Runs with LDA in the unnamed code were made to find the volume per atom at which P (diamond) had a pressure of -3.3 GPa, within 0.6 GPa. The set of settings at which runs could be made was restricted to 16.758, 17.519, 19.043, 19.154, 19.804, 20.566 and 21.328 Å³.

At 19.154 Å³, the first run gave 0.1 GPa. The current value was too high, and a smaller volume means a higher pressure. Accordingly, 19.804 Å³ was chosen as the next setting. Its run gave -1.6 GPa. From the last two runs, a linear estimate placed the target near 20.45 Å³. The nearest available setting, 20.566 Å³, gave -3.3 GPa. The result lay close enough to the target of -3.3 GPa, so the search stopped here.